## HfTi2WO8 (Cm): volume per atom controlled by strain along [010] under uniaxial stress

This entry determines the strain along [010] under uniaxial stress at which the volume per atom of HfTi2WO8 (Cm) reaches 12.910 Å³, within 0.010 Å³, using PBEsol calculations in SIESTA 5.4.2. Of all possible settings, only 0, +1.5, +3 and +4.5 % are covered by calculations.

At 0 %, the starting point, the result is 12.746 Å³.

At this point the value is too low. From physics, stretching a crystal usually gives it more volume, so +1.5 % comes next, with a result of 12.824 Å³.

A straight line through the last two runs reaches the target at about +3.2 %. The nearest available setting is +3 %, which gives 12.915 Å³.

The search is complete after three runs, since the result lies within the tolerance.